# Finding the strain along [010] under uniaxial stress that gives Ba3HfTi2O9 (Pmm2) a target uniaxial stress

At which strain along [010] under uniaxial stress does the uniaxial stress of Ba3HfTi2O9 (Pmm2) reach -3.314 GPa, within 0.400 GPa? Answered by r2SCAN calculations in VASP 6.6.1. Settings other than -1.6, -0.8, +0.8 and +1.6 % cannot be run.

Run 1, at -1.6 %, gives -4.360 GPa. Because more stretching needs more tensile stress and the current value is too low, -0.8 % is tried next. It gives -2.139 GPa. -1.6 % and -0.8 % are neighbouring settings, and the target of -3.314 GPa falls between their results, yet neither result is within tolerance. The search ends without a match. The closest result is -4.360 GPa, for -1.6 %. Linear interpolation puts the target at about -1.22 %.